The question here is at which strain along [1-100] under uniaxial stress the basal-plane lattice thermal conductivity at 300 K of AlN (wurtzite) reaches 304 W/(m K), within 3 W/(m K). We answer it with PBEsol calculations in VASP. The available settings are limited to -3, -1.5, 0, +1.5 and +3 %.

Starting at 0 %, the result is 324 W/(m K). Too high so far. To see which way the value moves, we make a second run at +3 %, which gives 281 W/(m K). A linear estimate from the last two runs points to about +1.4 %. The nearest setting we can use is +1.5 %, and it gives 304 W/(m K). That is within the tolerance, so the search ends here.